### Worked example: choosing from crystals that contain gallium by elastic constant C44

We are given 12 crystals that contain gallium and wish to find one whose elastic constant C44 lies within 3.0 GPa of 62.0 GPa. The elastic constant C44 is computed for a single candidate at a time, with PET-OMAD-S in UPET. From earlier calculations, the formation energy of each candidate is already known, as listed below.

```
candidate    structure  formation energy (eV/atom)
ScGaN2          P4/mmm                      −1.055
GaPt6Pb         P4/mmm                      −0.276
CaZnGaPt           R3m                      −0.624
Ga2BAs3           P3m1                      −0.041
AlGa2Bi3         P-3m1                       0.133
Sc3GaGe          Pm-3m                      −0.212
GaBPN             P3m1                      −0.480
GaB2SbAs2         P3m1                       0.153
Y2ScGaN4           R3m                      −1.432
Al2Ga2SbAs3      P-4m2                      −0.273
Ga6InSb7           R3m                      −0.108
Ga3Bi2Sb          P3m1                       0.002
```

Among crystals that contain gallium, a higher formation energy has mostly gone with a lower elastic constant C44 in earlier results, and this guides which candidate to try.

The first candidate is AlGa2Bi3, whose elastic constant C44 comes out at 8.9 GPa. Too low, so a lower formation energy is wanted. We take GaBPN (−0.480 eV/atom), which yields 83.9 GPa. Drawing a straight line through the two most recent results, we expect the target near a formation energy of −0.301 eV/atom. The closest remaining candidate is GaPt6Pb, at −0.276 eV/atom, which yields 60.3 GPa. This is the crystal that meets the target of 62.0 GPa, and we stop after three runs.